The question was at which strain along [11-20] under uniaxial stress the effective hole mass of W4SeS7 (P3m1) reaches 0.94 mₑ, to within 0.01 mₑ. I've tried to answer it with optB88-vdW calculations in CP2K 2026.2. I should mention that the crystal structures were relaxed beforehand with rev-vdW-DF2, not with the method used here. Bear in mind that the only settings available for runs are -3, -2, -1 and 0 %.

The first run, at 0 %, gave 0.91 mₑ. The opening run took the setting at one limit of the range and fell short. Every remaining candidate therefore lay on one side, and -1 % came next, giving 0.94 mₑ. That falls within the tolerance, so no further runs were needed.